The minimum direct gap of crystals of space group I-4 and the search for a target value

Using GLLB-SC in GPAW, we calculate the minimum direct gap of 10 crystals of space group I-4 one by one until a value of 8.1 eV, within 0.2 eV, is found. Before these calculations, the structures were relaxed with a different method, PBEsol. Before the search begins, the mean atomic mass is known for all candidates. The values are listed below.

| candidate | mean atomic mass (u) |
|---|---|
| ZrHfGe2O8 | 45.25 |
| Ga2CdS4 | 54.30 |
| ZnGa2Se4 | 74.39 |
| Li2CdSiSe4 | 58.78 |
| BeSO4 | 17.51 |
| TiSnS4 | 49.14 |
| LiGeBO4 | 22.05 |
| ZnGa2Te4 | 102.18 |
| Zn4SiGeO8 | 35.02 |
| ZnGa2S4 | 47.58 |

The search is guided by a trend seen in earlier results for crystals of space group I-4, namely that those with a higher mean atomic mass mostly have a smaller minimum direct gap.

1. For ZnGa2S4, the first candidate, the calculation yields 4.0 eV.
2. We are below the target, so a crystal with a lower mean atomic mass comes next. For BeSO4, with 17.51 u, the value is 11.5 eV.
3. A linear estimate based on the last two points places the target at a mean atomic mass of roughly 31.14 u. We therefore calculate Zn4SiGeO8, whose mean atomic mass of 35.02 u is closest, and obtain 4.8 eV.
4. If the value changed linearly with the mean atomic mass, the target would lie at about 26.40 u. Of the candidates still open, LiGeBO4 (22.05 u) is the closest, and it gives 8.0 eV.

This is close enough to the target of 8.1 eV, so this is the crystal we set out to find.